Searching films that contain strontium for a chosen ionisation energy

Here are 12 films that contain strontium. We want one whose ionisation energy comes to 7.59 eV, within 0.20 eV. Candidates are calculated one after another with PBE in GPAW. The atomic positions and cells come from an earlier relaxation with PBEsol. For each candidate, the band gap comes from earlier calculations. They are listed below.

| candidate | crystal structure | film | band gap (eV) |
|---|---|---|---|
| Sr2MgH6(10-10) | P-3m1 | 4.7 Å | 1.2 |
| SrSnS2(110) | – | 8 Å, Sn at the surface | 1.0 |
| BaSrS2(110) | – | 8 Å, Ba at the surface | 2.1 |
| SrZn2SbAs(11-20) | P3m1 | 6.5 Å | 0.6 |
| SrF2(010) | Pnma | 3.8 Å | 6.9 |
| SrCaPBr(110) | – | 9 Å, Ca at the surface | 0.6 |
| SrAlGeH(11-20) | P3m1 | 4.2 Å | 0.5 |
| SrS(110) | – | 8 Å, Sr at the surface | 2.3 |
| SrCaS2(110) | – | 8 Å, Ca at the surface | 2.3 |
| SrCl2(010) | Pnnm | 10.0 Å | 5.1 |
| SrSnO2(010) | P2_1/m | 8.9 Å | 2.0 |
| Sr2SO(11-20) | R-3m | 7.8 Å | 2.3 |

For films that contain strontium, the band gap and the ionisation energy tend to rise together. Earlier results show that a larger band gap mostly means a higher ionisation energy. The search follows that hint.

We start with Sr2MgH6(10-10). The calculation gives 2.45 eV. The result is too low. The next pick is SrF2(010), with a larger band gap of 6.9 eV. It returns 8.39 eV. This is above the target. A candidate with a smaller band gap should help, and SrCl2(010) has one, at 5.1 eV. Its result is 7.51 eV. The result falls within the tolerance. This is the crystal the search set out to find.